Question: which of 9 crystals of two elements has an effective hole mass of 0.81 mₑ, within 0.02 mₑ? The effective hole mass is calculated with LDA in FLEUR MaX-R8.1, one candidate at a time. The crystal structures were relaxed beforehand with r2SCAN. The band gap of each candidate is known from earlier calculations and listed below.

| candidate | structure | band gap (eV) |
|---|---|---|
| KI | CsCl type | 3.0 |
| OsSb2 | Pnnm | 0.3 |
| AlP | wurtzite | 1.8 |
| SrO | rock salt | 3.2 |
| CsI | CsCl type | 3.4 |
| ZrO2 | fluorite | 3.2 |
| Mg3P2 | P-3m1 | 1.1 |
| RbI | CsCl type | 3.1 |
| CdCl2 | rutile | 2.1 |

Earlier results for crystals of two elements show that those with a larger band gap mostly have a larger effective hole mass. This guides the choice. AlP is calculated first and gives 0.43 mₑ. The result is below the target. A larger band gap is needed, so KI (3.0 eV) comes next and gives 0.81 mₑ. This is the crystal sought, and the search stops here after two runs.